I searched 13 crystals of space group R-3m that contain sulfur for a minimum direct gap of 0.38 eV, allowing 0.05 eV either way, calculating one candidate at a time with rev-vdW-DF2 in VASP. Each candidate's volume per atom is known from earlier calculations and is given in the following table.

| candidate | volume per atom (Å³) |
|---|---|
| ZrS2 | 23.021 |
| GaS | 21.843 |
| Bi2Te2S | 31.651 |
| Bi2S3 | 26.075 |
| AlSiS | 21.525 |
| NaSbS2 | 22.725 |
| NaBiS2 | 23.769 |
| AlS | 21.860 |
| In2S3 | 22.492 |
| SnS2 | 23.033 |
| Pb2SeS | 27.891 |
| P2Te2S | 23.223 |
| Pb4Bi2Te2S5 | 28.491 |

Among crystals of space group R-3m that contain sulfur, the earlier calculations mostly pair a larger volume per atom with a smaller minimum direct gap. I applied this rule only to crystals of space group R-3m that contain sulfur when choosing the next candidate.

I calculated In2S3 first. The result was 0.89 eV. Since the result was too high, the next candidate needed a larger volume per atom. I chose Bi2S3, with 26.075 Å³, and got 0.57 eV. A linear estimate from the last two results points to a volume per atom of about 28.202 Å³. Among those left, Pb4Bi2Te2S5 with 28.491 Å³ comes closest, and its result was 0.36 eV. With this result within the tolerance, the search is over after three runs, and this is the crystal I was after.